# Which of the crystals of space group P6_3 that contain oxygen reaches a given density

To find a crystal with a density of 2.47 g/cm³, within 0.10 g/cm³, candidates from a set of 10 crystals of space group P6_3 that contain oxygen are calculated one by one. The calculations use PBEsol in Quantum ESPRESSO. Each candidate's mean atomic mass was available from the start and is listed below.

```
candidate  mean atomic mass (u)
CuIO3                      47.7
AgIO3                      56.6
InIO3                      57.9
SiGeO4                     27.5
YH3O3                      20.0
LiNbO3                     29.6
SnSiO4                     35.1
LiIO3                      36.4
KAlSiO4                    22.6
SiCO4                      17.3
```

The choice of candidates is guided by earlier results for crystals of space group P6_3 that contain oxygen. In these, a higher mean atomic mass has mostly come with a higher density.

The search begins with LiNbO3, which gives 4.98 g/cm³. The last result is too high, so a crystal with a lower mean atomic mass is next: SiCO4, whose mean atomic mass is 17.3 u. It gives 2.49 g/cm³. It matches the target of 2.47 g/cm³, so the search ends here.